## Matching a desired effective hole mass within a set of crystals of four elements

We wish to identify which of 12 crystals of four elements comes within 0.050 mₑ of an effective hole mass of 1.096 mₑ. Each candidate is calculated separately in ABINIT 10.8.3 with PBE+D3(BJ).

Earlier calculations have already given the band gap of every candidate. These values are collected in the following table.

| candidate | structure | band gap (eV) |
|---|---|---|
| MgAl2SiO6 | P-3m1 | 1.46 |
| CdSiCS | P3m1 | 0.58 |
| InBiTeSe2 | R3m | 0.31 |
| Bi4BrCl3O4 | I4mm | 2.45 |
| BiSbTeSe2 | R3m | 0.35 |
| Al2B2PN3 | P-6m2 | 0.83 |
| BiSbTe2S | R3m | 0.54 |
| In8Te2Se3S3 | Pm | 0.44 |
| Ga4TeSe2S | R3m | 0.37 |
| In4Te2SeS | Cm | 0.33 |
| InH4NF4 | I4/mcm | 4.12 |
| Al4Te2SeS | Cm | 0.77 |

Among crystals of four elements, a larger band gap has mostly gone together with a larger effective hole mass in earlier results. This helps us decide which candidate to try next.

We begin with InH4NF4. Its effective hole mass comes out as 1.573 mₑ. Since the value is too high, the next candidate should have a smaller band gap. We take Bi4BrCl3O4 (2.45 eV) and find 1.454 mₑ. This is too high, so we next choose a crystal with a smaller band gap: MgAl2SiO6, whose band gap is 1.46 eV. It gives 1.277 mₑ. The last two results define a straight line, which reaches the target at a band gap of approximately 0.45 eV. The remaining candidate nearest to this is In8Te2Se3S3, with 0.44 eV, and it gives 0.168 mₑ. Because this is too low, the next run is for Al2B2PN3, a crystal with a larger band gap (0.83 eV). It yields 0.258 mₑ. After five runs, the search can be brought to a close. The results so far, read together with the guiding rule, place the band gap of the wanted crystal between 0.83 eV and 1.46 eV. None of the candidates not yet tried lies in this interval. The nearest value obtained was that of MgAl2SiO6, at 1.277 mₑ.